A crystal with a density of 7.2 g/cm³ (tolerance 0.2 g/cm³) is sought among 10 crystals of space group Pnma that contain boron. Each candidate is calculated in turn, using PBEsol in VASP. The candidates are listed with their known mean atomic masses:

```
candidate  mean atomic mass (u)
Co2PdB                       59
Pt3B                        149
MnCoB                        42
FeCo2B                       46
SrGaBO4                      33
TiB                          29
MnCo2B                       46
CoB                          35
PdB                          59
Co2B                         43
```

Earlier results for crystals of space group Pnma that contain boron show that those with a higher mean atomic mass mostly have a higher density. This trend, which holds for crystals of space group Pnma that contain boron, was used to guide the choice.

First run, CoB: density 7.7 g/cm³.

Since the result is too high, TiB follows, its mean atomic mass being lower at 29 u. It gives 4.7 g/cm³.

To raise the value, SrGaBO4 is calculated (mean atomic mass 33 u, higher): 4.8 g/cm³.

Closest result so far: 7.7 g/cm³, for CoB. By the guiding rule and the computed values, the wanted mean atomic mass should fall between 33 u and 35 u. No untried candidate is found there, so the search toward 7.2 g/cm³ is closed after three runs.